**A crystal with a target band gap among crystals that contain scandium**

To find which of 9 crystals that contain scandium comes within 0.100 eV of a band gap of 3.520 eV, I ran LDA in the unnamed plane-wave code for one candidate at a time.

Previous calculations provide the formation energy for all candidates, as follows:

\begin{tabular}{lrr}
\hline
candidate & structure & formation energy (eV/atom) \\
\hline
Sc2SeO2 & I-4m2 & -3.0293 \\
La3ScO6 & Cm & -3.6955 \\
ScAl2InN4 & Pmmm & -1.1259 \\
YSc2In2N5 & Imm2 & -1.2599 \\
Sc3BiTe5Se & Cm & -0.9045 \\
Sc2AlInN4 & Pmmm & -1.4193 \\
LaScNb2O8 & C2 & -3.4023 \\
Sc6C5N & C2/m & -0.5571 \\
ScInCdO4 & R3m & -2.3401 \\
\hline
\end{tabular}

In earlier results for crystals that contain scandium, the band gap was mostly smaller where the formation energy was higher. I took this as the guide for the search.

The search begins with Sc6C5N, whose band gap is 0.000 eV.

That is too low, so the next candidate has a lower formation energy: La3ScO6, at -3.6955 eV/atom. It gives 3.502 eV.

This is the crystal I was looking for, so the search ends here.